Reaching a chosen transverse strain in Te5Se (C2) by adjusting strain along [001] under uniaxial stress

At which strain along [001] under uniaxial stress does the transverse strain of Te5Se (C2) reach -0.287 %, within 0.030 %? To answer this, calculations with PBE+D3(BJ) in VASP 6.6.1 are run at several settings. The settings available for the runs are limited to -1, -0.5, +0.5 and +1 %.

A first calculation at -1 % returns 0.264 %. The result up to this point is too high. It is known that a crystal that is stretched in one direction usually shrinks across it, so the setting has to be shifted accordingly, and with -0.5 % the calculation gives 0.122 %.

A straight line through the last two runs reaches the target at about +0.94 %. The nearest available setting is +1 %, and there the result is -0.280 %. This lies within the tolerance of the target, so the search ends here.